Search over biaxial strain in the (001) plane for a target volume per atom in SiGe4Sn (Imm2)

The task was to find the biaxial strain in the (001) plane at which the volume per atom of SiGe4Sn (Imm2) reached 26.12 Å³, within 0.06 Å³. This was determined with PBE calculations in CP2K. Only the settings -2, -1, 0, +1 and +2 % were available for runs.

The search started at 0 %, which gave 25.49 Å³. The last result was too low. The next setting, +1 %, was chosen on the side indicated by the fact that stretching a crystal usually gives it more volume. It gave 25.81 Å³. The last two runs, joined by a straight line, indicated about +2.0 %. At +2 %, the closest available, the result was 26.13 Å³. This was within the tolerance, and the search ended after three runs.